## A computational search of crystals of three elements for a specified volume per atom

This search targets a volume per atom of 9.789 Å³, within 0.700 Å³, among 8 crystals of three elements. Each candidate is calculated separately with LDA in VASP. For all candidates, the mean atomic mass is available beforehand:

| candidate | structure | mean atomic mass (u) |
|---|---|---|
| Si4GeC5 | R3m | 24.5 |
| ReSeS | R3m | 99.1 |
| SiGe3Pb2 | P3m1 | 110.1 |
| Cd3SiTe | Pmmm | 98.6 |
| Li6NiCl8 | Fm-3m | 25.6 |
| CaCo2O4 | spinel | 31.7 |
| HfVN2 | P-6m2 | 64.4 |
| SiGePb2 | R3m | 128.8 |

For crystals of three elements, a larger volume per atom has mostly been found together with a higher mean atomic mass, and the selection relies on this. We start with SiGePb2, which gives 26.791 Å³. The value is too high. Next comes CaCo2O4, with a lower mean atomic mass of 31.7 u, giving 10.225 Å³. CaCo2O4 meets the target with 10.225 Å³, after two runs.